Matching a wanted bulk modulus within crystals of space group Amm2 that contain oxygen: a computational search

Which of 12 crystals of space group Amm2 that contain oxygen has a bulk modulus of 141.89 GPa, within 4.00 GPa? We calculate the bulk modulus one candidate at a time with SevenNet-0 in SevenNet 0.13.0.

For each candidate, the formation energy is already known from earlier calculations:

| candidate | formation energy (eV/atom) |
|---|---|
| BaSrO4 | -1.845 |
| Ca8BiSb3O2 | -1.617 |
| Y4ZrHfO10 | -3.549 |
| CeGd3O4 | -2.747 |
| Sc4ZrHfO10 | -3.556 |
| MgGeSnO5 | -1.899 |
| Rb2CuAuO4 | -0.914 |
| Li4TaAlO6 | -2.521 |
| Sr2HfTiO6 | -3.284 |
| HfTi2NbPb4O12 | -2.323 |
| Al4SiSnO10 | -2.656 |
| Li2TaNbO6 | -2.501 |

Since earlier results for crystals of space group Amm2 that contain oxygen mostly pair a higher formation energy with a lower bulk modulus, we choose candidates accordingly.

Rb2CuAuO4 comes first, and its bulk modulus is 29.51 GPa. The result is below the target. Next is CeGd3O4, with a lower formation energy of -2.747 eV/atom, giving 98.61 GPa. Since the value falls short, we try Y4ZrHfO10, whose formation energy is lower at -3.549 eV/atom. It gives 140.65 GPa. With this result the crystal meets the target of 141.89 GPa, and we stop after three runs.